Goal: find the biaxial strain in the (001) plane at which the volume per atom of Si3N4 (I-43d) reaches 9.476 Å³, within 0.007 Å³. Calculated with PBEsol in the unnamed code. We can compute at -1.5, -1, -0.5 and 0 % and at no other settings.

Started at -1 %. Result: 9.518 Å³. So far the value is too high. We know that stretching a crystal usually gives it more volume. That points to -1.5 %, which gives 9.474 Å³. This meets the target of 9.476 Å³. Done after two runs.